This section searches 11 crystals of space group P-42m that contain antimony for a Young's modulus of 65.7 GPa, with a tolerance of 1.0 GPa. We compute the Young's modulus of one candidate after another with PET-OMAD-S in UPET 0.3.1.

Earlier calculations give the volume per atom of each candidate, as the following table lists.

| candidate | volume per atom (Å³) |
|---|---|
| Al4SbAsP2 | 23.0 |
| Mg3Sb2As2P2 | 26.3 |
| Al4Bi2SbAs | 28.8 |
| Ga4SbAs2P | 23.4 |
| In4SbAsP2 | 28.2 |
| Al6GaBSb8 | 27.5 |
| In4Sb2AsP | 30.5 |
| Ga2In2Sb3P | 29.1 |
| Al4SbAsN2 | 16.5 |
| AlGa2InSb4 | 30.1 |
| In4SbAs2P | 29.0 |

The choice of the next candidate follows a trend seen in earlier results for crystals of space group P-42m that contain antimony: a larger volume per atom mostly comes with a lower Young's modulus.

A first calculation, for Al6GaBSb8, returns 74.2 GPa. Since the result exceeds the target, the next candidate has a larger volume per atom. We take Ga2In2Sb3P (29.1 Å³) and find 59.4 GPa. From a linear estimate through the last two points, the target requires a volume per atom near 28.4 Å³. The nearest remaining candidate is In4SbAsP2, at 28.2 Å³, which gives 66.3 GPa. Here the result agrees with the target of 65.7 GPa, which identifies this crystal as the one sought.